The search covers 10 crystals that contain nitrogen, of which one with an elastic constant C44 of 121.08 GPa, to within 6.00 GPa, is required. Each candidate is calculated individually with PBEsol in VASP.

The table below lists the formation energy of each candidate, taken from earlier calculations.

```
candidate  structure  formation energy (eV/atom)
TaRuN         P4/nmm                     -0.6892
Au3N       ReO3 type                      0.8414
Zr3C2N        I4/mmm                     -1.3131
Fe3NiN         Pm-3m                     -0.1162
RbN2          I4/mmm                     -0.2077
Li4BN2Cl      P4/mmm                     -0.9050
Zr2CN         P4/mmm                     -1.4964
Ga3InN4        P-4m2                     -0.4370
Co2BrN         P-4m2                      0.1270
Y2AlInN4         R3m                     -1.1091
```

Previous results for crystals that contain nitrogen indicate that the elastic constant C44 is mostly lower where the formation energy is higher. This relation informs the selection.

For TaRuN, the first candidate, the calculation yields 144.62 GPa. Since the value exceeds the target, the next candidate should have a higher formation energy. The choice falls on RbN2 (-0.2077 eV/atom), which gives 4.69 GPa. The last two results, joined by a straight line, point to a formation energy of about -0.6082 eV/atom. This is best matched among the remaining candidates by Ga3InN4 (-0.4370 eV/atom), for which the value is 121.31 GPa. This crystal thus satisfies the criterion, and the search ends here.